Our target is a lattice parameter c of 11.66 Å for ZnSnAs2 (I-42d), within 0.02 Å, and the setting to vary is the pressure. Each run is a PBEsol calculation in GPAW. The choice is limited, as the calculations can be carried out only at 0, 1.5, 3 and 6 GPa.

A first calculation at 0 GPa comes out at 11.74 Å. At this point the value is too high. It is well established that pressure usually shortens the lattice parameters, so 1.5 GPa is the sensible next step. It gives 11.65 Å. The result is within the tolerance, so the search finishes after two runs. Between the runs, an interpolation puts exactly 11.66 Å at about 1.33 GPa.